At what pressure does the effective electron mass of KNbCu2Se4 (Ama2) come to 1.35 mₑ, within 0.01 mₑ? This is settled by calculations with GPAW using PBE. Calculations are available only at 0, 1, 2 and 4 GPa, so the answer has to be drawn from these settings.

A calculation at 1 GPa provides the starting value of 1.37 mₑ. This value is too high, and since a single run cannot show which direction to take, a second run is made at 0 GPa, giving 1.42 mₑ. Since the last step led away from the target, the calculation is placed on the other side at 2 GPa and returns 1.31 mₑ. The target of 1.35 mₑ falls between the results for 1 GPa and 2 GPa, two neighbouring settings, and since neither is within the tolerance, the search concluded without a match. The closest result is that of 1 GPa, at 1.37 mₑ, while a straight line between the two points meets the target at about 1.3 GPa.